I wanted to find out which of 12 crystals that contain gallium had a minimum direct gap of 1.97 eV, within 0.08 eV. The candidates were calculated one at a time with sX-LDA in VASP. Before these calculations, all structures had been relaxed with r2SCAN. The known mean atomic mass of the candidates is listed in the next table.

| candidate | mean atomic mass (u) |
|---|---|
| GaSb (zinc blende) | 96 |
| GaAlP2 (P-4m2) | 40 |
| AlGa2In2Sb5 (I-4m2) | 100 |
| GaB2SbP2 (P3m1) | 46 |
| AlGa2In2As5 (R3m) | 77 |
| AlGa2In2As5 (I-4m2) | 77 |
| GaAlP2 (R3m) | 40 |
| GaAlP2 (I-42d) | 40 |
| Ga2Se3 (Cc) | 75 |
| AlGa2In2P5 (R3m) | 55 |
| Ga3SbAsP (Imm2) | 73 |
| VGa3O7 (R3m) | 34 |

Earlier results for crystals that contain gallium showed that those with a higher mean atomic mass mostly had a smaller minimum direct gap, and this was used to guide the choice of candidates. The first calculation was for AlGa2In2Sb5, and the result was 0.33 eV. Since the result was below the target, I moved to a lower mean atomic mass and took Ga3SbAsP (73 u). This gave 0.70 eV. This was too low, so a crystal with a lower mean atomic mass was chosen next: AlGa2In2P5, whose mean atomic mass was 55 u. It gave 1.29 eV. A straight line through the last two results put the target at a mean atomic mass of about 34 u. Of the remaining candidates, VGa3O7 came closest, with 34 u, and it gave 4.99 eV. From a straight line through the last two results, the target corresponded to a mean atomic mass of about 51 u. Among the candidates left, GaB2SbP2 was nearest at 46 u. Its result was 0.77 eV. To bring the value up, a candidate with a lower mean atomic mass was needed. The choice was GaAlP2 (P-4m2), at 40 u, and its result was 1.94 eV. This identified the crystal that had been sought, so no more candidates were checked.